**The volume per atom of ZnTe (zinc blende) as a function of biaxial strain in the (001) plane**

At which biaxial strain in the (001) plane does the volume per atom of ZnTe (zinc blende) reach 27.6 Å³, within 0.1 Å³? We answer this with PBEsol calculations in Quantum ESPRESSO. The calculations can be set up for the following settings and no others: -3.6, -2.4, -1.2 and 0 %.

We start at -3.6 % and obtain 27.0 Å³. The value so far is too low. Since stretching a crystal usually gives it more volume, the next run uses -2.4 %. It gives 27.3 Å³.

From the last two runs, a linear estimate gives roughly -1.2 %. The nearest setting is -1.2 %, with a result of 27.6 Å³. This meets the target of 27.6 Å³ within the tolerance, and the search stops.

The following table summarizes every run in the order in which it was performed.

```
strain (%)  volume per atom (Å³)
-3.6                        27.0
-2.4                        27.3
-1.2                        27.6
```